The aim is to find, among 9 crystals of 5 elements, one with an elastic constant C12 of 47.2 GPa, within 5.0 GPa. Candidates are calculated one by one with PBEsol in VASP.

Earlier calculations give the formation energy of each candidate:

```
candidate             formation energy (eV/atom)
LaTaSiGeO8 (I-4m2)                       -2.6581
CsRbMg2I3Br3 (P-6m2)                     -1.5994
Sr2Cu2SeSF2 (P4mm)                       -2.0938
MgZn2CdSe2S2 (P3m1)                      -0.8065
ZrSiGeSnO8 (I-4m2)                       -2.4359
LuYScAlO6 (R3)                           -3.4263
ZrSi3GeSnN8 (R3m)                        -0.7074
ZrHfSiGeO8 (I-4)                         -2.9743
CsCdCO3F (P-6m2)                         -1.7260
```

Within crystals of 5 elements, earlier results indicate that the elastic constant C12 is mostly lower where the formation energy is higher. This guides which candidate comes next.

The search starts with LaTaSiGeO8, which gives 60.3 GPa. Since the result lies above the target, ZrSiGeSnO8 comes next, with a higher formation energy of -2.4359 eV/atom. Its value is 61.6 GPa. Contrary to the rule, the result for ZrSiGeSnO8 is further from the target. Other factors besides the formation energy play a part, and the search proceeds. A higher formation energy should lower the result, so CsCdCO3F (-1.7260 eV/atom) follows and gives 47.6 GPa. The search ends here. This crystal meets the target of 47.2 GPa.